I sought, among 9 crystals of space group P-4m2 that contain phosphorus, a crystal with a band gap of 1.18 eV within 0.06 eV. The band gap was computed with WC in FLEUR, one candidate at a time. The atomic positions and cell shapes are those obtained by an earlier relaxation with PBE. To guide the search, I use the mean atomic mass, which is known for all candidates and given below.

```
candidate    mean atomic mass (u)
Al2Ga4Sb3P3                  65.9
Ni2PCl                       46.0
Al2AsP                       40.0
In2SbP                       95.6
Al2GaInP4                    45.3
GaAlP2                       39.7
In2PN                        68.7
Ga2AsP                       61.3
Ga2PN                        46.1
```

For crystals of space group P-4m2 that contain phosphorus, previous results indicate that the band gap is mostly smaller when the mean atomic mass is higher. This tells me which candidate to take next.

The first candidate is GaAlP2, with a band gap of 1.50 eV.

The result is above the target. Moving to a higher mean atomic mass, I took Ga2PN, at 46.1 u, which gives 0.35 eV.

From the last two results, a linear estimate gives a mean atomic mass of about 41.5 u for the target. The candidate left with the closest mean atomic mass is Al2AsP (40.0 u), and it gives 1.15 eV.

That matches the target of 1.18 eV, and the search among the crystals is complete.